The question was which of 10 crystals of space group Pm that contain sulfur had a density of 8.6 g/cm³, within 0.1 g/cm³. We calculated the density one candidate at a time, with PET-MAD-S 1.6+D3(BJ) in UPET 0.3.1.

For each candidate, the mean atomic mass was known in advance. The table gives it.

| candidate | mean atomic mass (u) |
|---|---|
| ZnCd3SeS3 | 72 |
| Mg3ZnSeS3 | 39 |
| NbReMo2S8 | 61 |
| Sb4Te2Se3S | 101 |
| Zn3HgS4 | 66 |
| Sb7AsS12 | 66 |
| ZrHf3Se4S4 | 89 |
| W4Se5S3 | 102 |
| Mo4Te2Se3S3 | 81 |
| TaInSe2S2 | 86 |

The choice followed earlier results for crystals of space group Pm that contain sulfur. In these, the density was mostly higher where the mean atomic mass was higher.

The search began with Sb4Te2Se3S, which gave 5.9 g/cm³. That was too low. So a crystal with a higher mean atomic mass came next: W4Se5S3, with 102 u. It gave 8.6 g/cm³. This crystal met the target of 8.6 g/cm³. The search ended.